The question is this. At which biaxial strain in the (0001) plane does the in-plane stress of NiAgAsCl (R3m) reach 0.7 GPa, within 0.1 GPa? Calculations with PBEsol in VASP 6.6.1 will answer it. Runs are possible at -1.5, -0.75, +0.75 and +1.5 %, and at no other setting.

A first calculation at −0.75 % yields −0.7 GPa. So far the result is too low. It is known that more stretching needs more tensile stress. The search therefore moves to +1.5 %. The value there is 1.3 GPa. The last two runs define a straight line. It meets the target at roughly +0.82 %. The closest setting available is +0.75 %, with a result of 0.7 GPa. This is within the tolerance. No further run is needed.